Finding the strain along [0001] under uniaxial stress at which NaLiBrCl (R3m) reaches a target minimum direct gap

For NaLiBrCl (R3m), the aim is to find the strain along [0001] under uniaxial stress at which the minimum direct gap comes to 5.654 eV, within 0.008 eV, using HSE06@PBE calculations in GPAW. Prior to the calculations reported here, each structure was relaxed with PBE. Only the settings -2.25, -1.5, -0.75 and 0 % were available for the runs.

First, 0 % is tried, giving 5.588 eV.

Because the opening run already used the outermost setting and came out too low, the search could move in one direction only. The next run used -1.5 %, with the result 5.670 eV.

Between -1.5 % and 0 % the target must be reached, so a run is made at -0.75 %, giving 5.628 eV.

Between the neighbouring settings -1.5 % and -0.75 %, the results bracket the target of 5.654 eV without either falling inside the tolerance. The search therefore finds no suitable setting. Closest is -1.5 %, which gives 5.670 eV, and a straight line between the two results meets the target at about -1.21 %.